The aim was to find which of 8 crystals that contain magnesium had a band gap of 4.426 eV, within 0.100 eV. The band gap was calculated with PBE0 in the unnamed plane-wave code, one candidate at a time. The geometries used here came from an earlier relaxation with PBEsol.

The candidates and their known values of mean atomic mass were as follows.

| candidate | structure | mean atomic mass (u) |
|---|---|---|
| Mg2SiO4 | P-3m1 | 20.1 |
| MgZn3O4 | Pm-3m | 35.6 |
| MgO | P6_3/mmc | 20.2 |
| MgZnSe2 | R3m | 61.9 |
| MgZnO2 | P4/mmm | 30.4 |
| Mg2GeO4 | P-3m1 | 26.5 |
| MgZn3Si4O12 | C2 | 26.2 |
| MgSiAs2 | I-42d | 50.6 |

Earlier results for crystals that contain magnesium had shown that those with a higher mean atomic mass mostly had a smaller band gap. This guided the choice of candidates.

MgSiAs2 was calculated first and gave 2.406 eV. Since the value was below the target, the search moved to a lower mean atomic mass with MgZn3O4, at 35.6 u, which gave 3.721 eV. From the last two results, a straight line gave a mean atomic mass of roughly 27.6 u for the target. Mg2GeO4, with 26.5 u, was nearest among those left and gave 6.064 eV. A straight line through the last two results put the target at a mean atomic mass of about 32.9 u. Of the remaining candidates, MgZnO2 (30.4 u) came nearest and gave 4.193 eV. After four runs, the search was closed with no crystal found. The guiding rule and the earlier results placed the mean atomic mass of the wanted crystal between 26.5 u and 30.4 u. No candidate left to try lay in this interval. The nearest value obtained was 4.193 eV, for MgZnO2.